Which of 13 sulfur-doped crystals that contain nitrogen had a substitution energy of 1.702 eV, within 0.100 eV? To find out, we calculated the substitution energy of one candidate at a time, using r2SCAN in VASP. The following table shows the change in volume per atom for each candidate, taken from earlier calculations.

```
candidate  crystal structure                     defect  change in volume (%)
Ti2CN                   R-3m  S-doped, cell of 28 atoms                   4.1
BN                  wurtzite  S-doped, cell of 36 atoms                   4.4
Si3Sn3N8                 P-6  S-doped, cell of 28 atoms                   6.5
Sn3N4                   P31c  S-doped, cell of 28 atoms                   3.3
YScAl4N6                  Cm  S-doped, cell of 36 atoms                   3.2
Ti3CrN4               P4/mmm  S-doped, cell of 32 atoms                   4.0
Hf2Ti2CN3             P4/mmm  S-doped, cell of 32 atoms                   3.0
TaNb2CN2                I4mm  S-doped, cell of 30 atoms                   3.2
Sc3AlN4                 Cmmm  S-doped, cell of 32 atoms                   3.4
Hf4CN3                 Pm-3m  S-doped, cell of 32 atoms                   2.6
Zr3HfCN3                 R3m  S-doped, cell of 32 atoms                   3.0
Ga2PN                     Cm  S-doped, cell of 32 atoms                   0.6
Ta4W2CN5                  Pm  S-doped, cell of 24 atoms                   3.9
```

We used a trend seen in earlier results for sulfur-doped crystals that contain nitrogen: those with a larger change in volume per atom mostly had a higher substitution energy. This guided which candidate we picked.

1. Our first calculation was for S-doped Ti2CN, which gave 2.420 eV.
2. Since the value was too high, the next candidate needed a smaller change in volume per atom. We took S-doped Sc3AlN4 (3.4 %), which gave 2.071 eV.
3. From a linear estimate through the last two points, the target lay near a change in volume per atom of 2.7 %. The nearest candidate left was S-doped Hf4CN3, with 2.6 %. Its result was 1.623 eV.

This was the crystal we had been looking for, so the search stopped here.